A crystal with a given volume per atom among crystals that contain tin

Goal: a volume per atom of 33.85 Å³, within 0.80 Å³, among 13 crystals that contain tin. Candidates are calculated singly with r2SCAN in VASP 6.6.1.

Each candidate comes with its mean atomic mass, which is already known:

```json
[
  {"candidate": "SnCN2", "structure": "P6_3/mmc", "mean atomic mass (u)": 39.7},
  {"candidate": "HfAl2SnO6", "structure": "P4/mmm", "mean atomic mass (u)": 44.7},
  {"candidate": "SiSn3", "structure": "Fmm2", "mean atomic mass (u)": 96.1},
  {"candidate": "SiGe2Sn4Pb", "structure": "Pm", "mean atomic mass (u)": 106.9},
  {"candidate": "Zn2SiSnAs4", "structure": "I-4", "mean atomic mass (u)": 72.2},
  {"candidate": "Ca6SiSnO2", "structure": "P4/mmm", "mean atomic mass (u)": 41.9},
  {"candidate": "Sn5C3", "structure": "P-43m", "mean atomic mass (u)": 78.7},
  {"candidate": "Ni4SiSn3", "structure": "Pm", "mean atomic mass (u)": 77.4},
  {"candidate": "HfSnS4", "structure": "Imma", "mean atomic mass (u)": 70.9},
  {"candidate": "CdCu2SnSe4", "structure": "Aem2", "mean atomic mass (u)": 84.3},
  {"candidate": "MgSiGeSnN4", "structure": "Pm", "mean atomic mass (u)": 37.5},
  {"candidate": "Si3Sn5", "structure": "P-43m", "mean atomic mass (u)": 84.7},
  {"candidate": "MgAg2SnTe4", "structure": "Ama2", "mean atomic mass (u)": 108.6}
]
```

For crystals that contain tin, earlier results link mean atomic mass and volume per atom: where the mean atomic mass is higher, the volume per atom is mostly larger. This trend guides the choice.

For the first candidate, MgSiGeSnN4, the result is 12.69 Å³.

The value falls short of the target. A crystal with a higher mean atomic mass is next, SiGe2Sn4Pb with 106.9 u, and it gives 30.62 Å³.

The result is too low. With a higher mean atomic mass of 108.6 u, MgAg2SnTe4 is next and gives 33.61 Å³.

This is the crystal sought. It was found after three runs.